Searching among crystals that contain germanium for a crystal with a set effective hole mass

Among 11 crystals that contain germanium, I look for one whose effective hole mass is 0.7 mₑ within 0.1 mₑ. Each candidate gets its own LDA calculation in SIESTA 5.4.2. I took the structures from an earlier relaxation with rev-vdW-DF2. Earlier calculations provide the band gap for all candidates, as follows.

\begin{tabular}{lrr}
\hline
candidate & structure & band gap (eV) \\
\hline
Ge8Se7S & Cm & 0.703 \\
MgGeO2 & Cm & 1.355 \\
GeBiSbTe4 & R3m & 0.324 \\
GeBiSbTe4 & P2\_1/m & 0.348 \\
GeSnPI & Pmn2\_1 & 0.842 \\
MgGeSn2O4 & Cm & 1.355 \\
GeSnO2 & Cmc2\_1 & 1.401 \\
GeS & Pnma & 0.959 \\
ScGe2SbTe5 & P3m1 & 0.398 \\
Ge4Se3S & Pm & 0.714 \\
ScGe2SbS5 & P3m1 & 0.762 \\
\hline
\end{tabular}

In earlier results for crystals that contain germanium, the effective hole mass was mostly larger when the band gap was larger. This guides the search. I start with MgGeO2, which gives 1.8 mₑ. That is too high, so I take a crystal with a smaller band gap next: Ge8Se7S, whose band gap is 0.703 eV. It gives 0.4 mₑ. From the last two results, a linear estimate puts the target at a band gap of about 0.843 eV. Among the remaining crystals, GeSnPI is closest with 0.842 eV. It gives 0.7 mₑ. That matches the target of 0.7 mₑ within the tolerance, and I stop after three runs.